The formation energy of crystals of space group P4_2/mnm: looking for a match

We search 10 crystals of space group P4_2/mnm for a formation energy of -0.748 eV/atom, allowing 0.030 eV/atom either way. One candidate at a time, the formation energy is calculated with PBE in VASP.

The mean atomic mass of the candidates is already available and is listed here.

| candidate | mean atomic mass (u) |
|---|---|
| HgBi2O6 | 79 |
| HoFe4Ge2 | 76 |
| LaNi4As2 | 75 |
| DyNi4As2 | 78 |
| Hf2Ni2Sn | 119 |
| Li3AuO3 | 38 |
| Li3AgO3 | 25 |
| HfNi4P2 | 68 |
| HfCo4P2 | 68 |
| Li3CuO3 | 19 |

Earlier results for crystals of space group P4_2/mnm show that those with a higher mean atomic mass mostly have a higher formation energy as well. We use this to guide the choice among the candidates. First up is Li3CuO3. Its formation energy is -1.507 eV/atom. That is too low, so next we take a crystal with a higher mean atomic mass: LaNi4As2, whose mean atomic mass is 75 u. It gives -0.577 eV/atom. That is too high, so next we take a crystal with a lower mean atomic mass: HfNi4P2, whose mean atomic mass is 68 u. It gives -0.778 eV/atom. This is the crystal we were looking for.